How I found the biaxial strain in the (001) plane for a chosen minimum direct gap in Rb2PtS2 (Immm)

The question is at which biaxial strain in the (001) plane the minimum direct gap of Rb2PtS2 (Immm) reaches 1.570 eV, within 0.020 eV. I answered it with optB88-vdW calculations in VASP. The crystal structures come from a prior PBE relaxation. The only settings I can do runs at are -3, -1.5, 0, +1.5 and +3 %.

At 0 % the first calculation gives 1.766 eV. That is too high, and one run doesn't tell me which way to go, so I made a second run at +3 %. It gives 1.559 eV.

That is within the tolerance, so I stopped there. For exactly 1.570 eV, interpolation between the runs gives about +2.84 %.